The mean nearest-neighbour distance of crystals of space group Pmm2 that contain cadmium: a search for a wanted value

We now ask which of 10 crystals of space group Pmm2 that contain cadmium has a mean nearest-neighbour distance of 2.70 Å, within 0.03 Å. The mean nearest-neighbour distance is calculated with PBE in SIESTA 5.4.2, one candidate at a time.

Below, the candidates are listed with their mean atomic mass, which we know beforehand.

\begin{tabular}{lr}
\hline
candidate & mean atomic mass (u) \\
\hline
Zn11Cd & 69.30 \\
Cd3Pt3Ge2 & 133.47 \\
Zn2Cd2TeS3 & 72.42 \\
CdCuSnO3 & 57.11 \\
MgCd2SnO4 & 53.98 \\
Cd3Pt3Sn2 & 144.99 \\
RbCdHg3As3 & 128.05 \\
MgCdSeS & 61.94 \\
CdAg2Pb & 133.84 \\
Cd3Pt3Pb2 & 167.11 \\
\hline
\end{tabular}

Earlier results for crystals of space group Pmm2 that contain cadmium show that those with a higher mean atomic mass mostly have a larger mean nearest-neighbour distance. We use this to guide the choice of candidates.

The first candidate is Cd3Pt3Sn2, and its mean nearest-neighbour distance comes out as 2.85 Å. We are above the target, and a crystal with a lower mean atomic mass comes next: Cd3Pt3Ge2, at 133.47 u. Its result is 2.71 Å. This is close enough to the target, so we have found the crystal in question.